## Tuning the strain normal to the plane of MoSi2 (I4/mmm) by biaxial strain in the (001) plane

Target: a strain normal to the plane of 0.382 % within 0.080 % for MoSi2 (I4/mmm). Variable: biaxial strain in the (001) plane. Calculations: r2SCAN, the unnamed code. The admissible settings are -2.4, -1.2, +1.2 and +2.4 %, and no others.

At +1.2 %, the first run gives -0.387 %. The value so far is too low. Since a crystal that is stretched in a plane usually gets thinner across it, the next setting is -1.2 %, on the side this indicates. It gives 0.438 %.

This is within the tolerance, and the search ends. Interpolating between the runs gives about -1.04 % for exactly 0.382 %.